Among 14 crystals that contain molybdenum, one is sought whose formation energy lies within 0.1000 eV/atom of -1.3884 eV/atom. The formation energy is obtained candidate by candidate from LDA calculations in SIESTA.

The table below lists the mean nearest-neighbour distance for each candidate, taken from earlier calculations.

| candidate | structure | mean nearest-neighbour distance (Å) |
|---|---|---|
| CoRuMo4 | R-3m | 2.46 |
| MoPb2 | P6_222 | 2.95 |
| WMo | Fd-3m | 2.71 |
| NbMoSi4 | Cmmm | 2.63 |
| TaNbMo2S8 | P-6m2 | 2.42 |
| TiMo3Se8 | Pmm2 | 2.52 |
| NbMo3Te8 | P-6m2 | 2.73 |
| W3MoSe2S6 | Imm2 | 2.41 |
| VMoN2 | P-3m1 | 2.07 |
| CuMo | P4/nmm | 2.53 |
| WMoSn2S8 | Pmm2 | 2.42 |
| Zr3MoN4 | P-6m2 | 2.21 |
| TaMoO4 | P2_1/c | 2.00 |
| Mo2SiC | R-3m | 2.24 |

For crystals that contain molybdenum, earlier calculations indicate that the formation energy is mostly higher where the mean nearest-neighbour distance is larger. The selection of candidates follows this trend.

The first candidate is MoPb2, with a formation energy of 0.6875 eV/atom. The value lies above the target, so W3MoSe2S6, whose mean nearest-neighbour distance of 2.41 Å is smaller, is calculated next, giving -1.0654 eV/atom. Linear estimation from the last two results points to a mean nearest-neighbour distance near 2.31 Å. Mo2SiC, whose mean nearest-neighbour distance is 2.24 Å, is the closest left, and it gives -0.1588 eV/atom. The result for Mo2SiC moved away from the target, against the rule of thumb, so the mean nearest-neighbour distance evidently does not decide the matter alone. With the result above the target, TaMoO4 follows, having a mean nearest-neighbour distance of 2.00 Å, which is smaller. Its result is -2.6321 eV/atom. The straight line through the two most recent results meets the target at a mean nearest-neighbour distance of about 2.12 Å. Nearest of the rest is VMoN2, at 2.07 Å, with a result of -1.4150 eV/atom. As the value meets the target of -1.3884 eV/atom within the tolerance, the search ends with this crystal.